Among 10 sheets that contain tin, a crystal with a minimum direct gap of 1.12 eV within 0.05 eV is sought. The minimum direct gap is obtained for one candidate after another from r2SCAN+D3(BJ) calculations in VASP 6.6.1.

For each candidate, the mean nearest-neighbour distance is already known from previous calculations and is listed below.

| candidate | form | mean nearest-neighbour distance (Å) |
|---|---|---|
| Pt2SnSe4S2 | single layer | 2.47 |
| SnSe2 | 2 layers | 2.71 |
| SnPbI6 | 2 layers | 2.93 |
| CdSn5O6 | single layer | 2.16 |
| HgSnSe2 | single layer | 2.68 |
| PtSn2S6 | single layer | 2.46 |
| Zr2PtSnS8 | 2 layers | 2.47 |
| CdSnS2 | 2 layers | 2.54 |
| Hf2SnS6 | single layer | 2.52 |
| Sn2SeS3 | 3 layers | 2.59 |

For sheets that contain tin, earlier results indicate that the minimum direct gap is mostly smaller where the mean nearest-neighbour distance is larger. This trend is used to select the next candidate.

1. A first calculation, for PtSn2S6, gives 2.23 eV.
2. The result lies above the target, so SnPbI6 is taken next because of its larger mean nearest-neighbour distance of 2.93 Å. It gives 1.14 eV.

This crystal matches the target of 1.12 eV within the tolerance. The search ends after two runs.